## Biaxial strain in the (100) plane required for a chosen effective electron mass in RuO4 (C2/c)

We looked for the biaxial strain in the (100) plane that brings the effective electron mass of RuO4 (C2/c) to 2.506 mₑ (tolerance 0.006 mₑ), calculating with rev-vdW-DF2 in VASP. The settings open to us are limited to -1.5, -0.75, 0, +0.75 and +1.5 %.

At 0 % the result is 2.446 mₑ. That is too low, and one run does not show which way to go, so we tried -0.75 % next, which gives 2.422 mₑ. From the last two runs, a linear estimate gives roughly +1.87 %. The run at +1.5 %, the closest available, yields 2.509 mₑ. That meets the tolerance, and the search finishes after three runs.